Tuning the density of states near the Fermi level of OsB2 (Pmmn) through the thickness of a film with (100) faces

Using PBE in GPAW, we search for the thickness of a film with (100) faces that gives OsB2 (Pmmn) a density of states near the Fermi level of 0.235 states/eV per atom, within 0.006 states/eV per atom. All structures used here had first been relaxed with PBEsol. The choice is limited to 4.3, 5.7, 7.2 and 8.6 Å, because runs were possible only at these settings.

At 4.3 Å, the first calculation gives 0.355 states/eV per atom.

With the first run at the limit of the range and its value too high, only the settings on the far side were left to try. 5.7 Å came next and gave 0.339 states/eV per atom.

This moved toward the target without reaching it, so we go further to 7.2 Å, which gives 0.316 states/eV per atom.

The last step went the right way but not far enough, so the next run is at 8.6 Å, further on. It gives 0.233 states/eV per atom.

This is within the tolerance, so the search ended after four runs.